This brief searches 10 crystals that contain aluminium for one whose minimum optical phonon frequency is 70.08 cm⁻¹, to within 5.00 cm⁻¹. Each candidate is calculated in turn with r2SCAN, using VASP 6.6.1. Earlier calculations give the volume per atom for every candidate, as shown in the table.

<table>
<tr><th>candidate</th><th>volume per atom (Å³)</th></tr>
<tr><td>AlInPt6 (P4/mmm)</td><td>15.489</td></tr>
<tr><td>Al3AsP2 (Imm2)</td><td>21.239</td></tr>
<tr><td>Al3Ru2 (P-3m1)</td><td>15.317</td></tr>
<tr><td>Al4Sb2AsP (Pmm2)</td><td>25.364</td></tr>
<tr><td>Al2InSb3 (P3m1)</td><td>31.345</td></tr>
<tr><td>Al2PN (R3m)</td><td>14.976</td></tr>
<tr><td>Al3Ga2InSb6 (Pm)</td><td>30.204</td></tr>
<tr><td>MgAl2Se4 (I-42m)</td><td>25.221</td></tr>
<tr><td>AlIn3As3P (P3m1)</td><td>26.329</td></tr>
<tr><td>AlInAu6 (P4/mmm)</td><td>17.640</td></tr>
</table>

Among crystals that contain aluminium, a larger volume per atom mostly goes with a lower minimum optical phonon frequency, according to earlier results. The search uses this to choose the next candidate. First in line is Al3AsP2, with a calculated value of 119.94 cm⁻¹. This is too high, so a crystal with a larger volume per atom is tried next: AlIn3As3P, whose volume per atom is 26.329 Å³. It gives 38.32 cm⁻¹. Next comes MgAl2Se4, whose volume per atom of 25.221 Å³ is closest to the linear estimate of 24.348 Å³. Its result is 94.38 cm⁻¹. A linear estimate based on the last two results points to a volume per atom of about 25.701 Å³, and Al4Sb2AsP, the nearest remaining candidate at 25.364 Å³, yields 67.29 cm⁻¹. That matches the target of 70.08 cm⁻¹, so this is the crystal that was sought.